## A search over number of layers for a chosen minimum direct gap of GaS (R3m)

The aim was to find the number of layers at which the minimum direct gap of GaS (R3m) reached 3.725 eV, within 0.050 eV. This was done with HSE06@PBE calculations in GPAW. The structures used here had previously been relaxed with PBE+D3(BJ). The calculations were restricted to the settings 1, 2, 3 and 4 layers, and no other values were accessible.

A first run was made at 2 layers and gave 3.109 eV.

The value lay below the target, but one run did not indicate the direction of change. A second run at 3 layers gave 2.849 eV.

The result had moved away from the target, and the next run, at 1 layer on the other side, gave 3.695 eV.

That value was close enough to 3.725 eV, and no further runs were made. In total the search took three runs.

The complete sequence of runs is summarised in the table that follows.

```
layers  minimum direct gap (eV)
2                         3.109
3                         2.849
1                         3.695
```